## Adjustment of biaxial strain in the (0001) plane to reach a target volume per atom in AlGaCu2O4 (P-3m1)

The aim is to determine at which biaxial strain in the (0001) plane the volume per atom of AlGaCu2O4 (P-3m1) reaches 10.802 Å³, within 0.020 Å³. This is addressed with calculations at the revTPSS level in VASP. Calculations are available only at -0.8, 0, +0.8 and +1.6 %.

The search begins at 0 %, where the result is 10.528 Å³. The value obtained so far is too low. Since stretching a crystal usually gives it more volume, the next setting is +0.8 %, which gives 10.666 Å³. A linear estimate from the last two runs places the target at about +1.59 %. The run is made at +1.6 %, the nearest available setting, and gives 10.804 Å³. The value is thus close enough to the target of 10.802 Å³, and the search concludes.